The Young's modulus is to be calculated, candidate by candidate, for 15 crystals that contain sulfur until one matches 51 GPa within 3 GPa. All runs use PET-MAD-S 1.6+D3(BJ) in UPET 0.3.1. Earlier calculations give the formation energy of each candidate:

| candidate | structure | formation energy (eV/atom) |
|---|---|---|
| Zr2Hf3S10 | C2/m | -1.898 |
| Li2NbAgS4 | P-42m | -1.087 |
| GeSnSeS3 | P3m1 | -0.392 |
| Y4As2S3 | P-6m2 | -1.950 |
| BiSbS2I2 | Pmc2_1 | -0.607 |
| Zn3HgSe2S2 | Pmm2 | -0.762 |
| Zn3Te2S | I-4m2 | -0.679 |
| ScAg2AsS4 | P2/m | -0.824 |
| In4TeSeS2 | Cm | -0.645 |
| Mo3Se2S4 | P1 | -0.968 |
| Zn6Te5S | Cm | -0.612 |
| Ba7SrZn4S12 | Pm | -2.078 |
| Ga3Se2S | Cm | -0.734 |
| AlAsSe2S2 | P-4 | -0.490 |
| Mo4TeSeS6 | Pm | -0.913 |

For crystals that contain sulfur, a lower Young's modulus has mostly been found together with a higher formation energy, and the selection relies on this.

1. The first candidate is Zn6Te5S, with a Young's modulus of 66 GPa.
2. This is too high, so a crystal with a higher formation energy follows: GeSnSeS3, with -0.392 eV/atom. It gives 50 GPa.

With the target of 51 GPa met, this crystal is the one sought, found after two runs.